We look for the biaxial strain in the (001) plane that brings the mean nearest-neighbour distance of CaIn2Si2 (P4mm) to 2.788 Å, allowing a tolerance of 0.001 Å. The calculations use r2SCAN in GPAW. Calculations are available only at -1, 0, +1 and +2 %, so the answer has to be one of these settings.

Starting at 0 %, we find 2.784 Å. At present the result is too low. We know that stretching a crystal usually moves its atoms apart, and this points towards +2 %. That setting gives 2.795 Å. From a straight line through the two latest points, the target should lie at roughly +0.7 %. A run at +1 %, the nearest setting to this, yields 2.790 Å. So the search ends without a match. Between 0 % and +1 % the result passes through 2.788 Å, but neither setting lands within the tolerance. The nearer is +1 % (2.790 Å). Interpolating linearly, the target would be met at about +0.7 %.

Here, in the order they were made, are all the runs discussed above.

| strain (%) | mean nearest-neighbour distance (Å) |
|---|---|
| 0 | 2.784 |
| 2 | 2.795 |
| 1 | 2.790 |